**Finding a target minimum direct gap among crystals that contain sulfur**

We search 12 crystals that contain sulfur for a minimum direct gap of 2.4 eV, within 0.1 eV, running PBE0 in VASP on a single candidate at each step. The crystal structures come from a prior relaxation with r2SCAN. For all candidates, the mean atomic mass is available beforehand, as listed below.

```
candidate,structure,mean atomic mass (u)
CdCu2GeS4,Pmn2_1,55
Sc2CdS4,I-4,47
CuSiAsS,R3m,50
CdHg2Se2S,Imm2,117
Zn4CdS5,R3m,53
CdHg3S4,R3m,105
MgWS4,P2/c,56
GaInAu2S4,I-42m,88
In4SeSO4,P-6m2,63
ZnCu2SnSeS3,P1,61
Zr2Hf2SeS7,Cm,70
CuSiSbS,R3m,61
```

Earlier results for crystals that contain sulfur show that those with a higher mean atomic mass mostly have a smaller minimum direct gap. This guides the choice of the next candidate.

The first candidate is ZnCu2SnSeS3, with a minimum direct gap of 1.9 eV. To bring the result up toward the target, we choose a lower mean atomic mass: Zn4CdS5 with 53 u, giving 3.4 eV. Joining the last two results by a straight line gives a mean atomic mass of roughly 58 u. We take MgWS4 (56 u), the nearest candidate left, and obtain 1.2 eV. Since the value is too low, the next choice is CdCu2GeS4, with a lower mean atomic mass of 55 u. The calculation returns 2.4 eV. The search therefore ends with this crystal as the one sought.